**SiGe (zinc blende): shear strain between [110] and [001] needed for a given band gap**

At which shear strain between [110] and [001] does the band gap of SiGe (zinc blende) reach 0.930 eV, within 0.020 eV? HSE06@PBE calculations in GPAW answer this. Before these calculations, all structures had been relaxed with PBEsol. The answer is limited to the computed settings, which are 0, +1.12, +2.25 and +3.38 %.

Starting at 0 %, the run gives 1.087 eV.

Because the first run, at the end of the range, gave too high a value, all remaining candidates lie on one side. The next is +1.12 %, with a result of 1.030 eV.

A straight line through the last two runs reaches the target at about +3.1 %. The nearest available setting, +3.38 %, gives 0.878 eV.

The last two results, joined by a straight line, point to about +2.6 %. At +2.25 %, the nearest setting, the result is 0.959 eV.

Neither +2.25 % nor +3.38 %, two neighbouring settings, gives a result within the tolerance, although the target of 0.930 eV lies between them. Setting +2.25 % is closer, with 0.959 eV. The target would be reached at about +2.7 % on a straight line between the two.